To determine the biaxial strain in the (100) plane at which LuAgS2 (I4_1/amd) attains a volume per atom of 21.81 Å³, within 0.04 Å³, a series of PET-OMat-S calculations was carried out in UPET 0.3.1. Calculations are available only at -1.6, -0.8, 0, +0.8 and +1.6 %, so the search is confined to these settings.

A first run at +0.8 % produces 21.58 Å³. Because stretching a crystal usually gives it more volume, a result that is too low points to the side of the range where +1.6 % lies, and the run at that setting gave 21.80 Å³. That result falls within the tolerance, which brought the search to an end.